At which biaxial strain in the (010) plane does the volume per atom of Sc5Al2P7 (C2/m) reach 18.21 Å³, within 0.06 Å³? Calculations with vdW-DF-cx in SIESTA 5.4.2 answer this. The calculations are limited to -2, -1, 0, +1 and +2 %.

The first run, at 0 %, gives 17.90 Å³. So far the result is too low, and stretching a crystal usually gives it more volume. The search therefore moves to +2 %, with 18.50 Å³. A straight line through the last two runs reaches the target near +1.0 %. The nearest available setting, +1 %, gives 18.20 Å³. The result is within tolerance, which ends the search after three runs.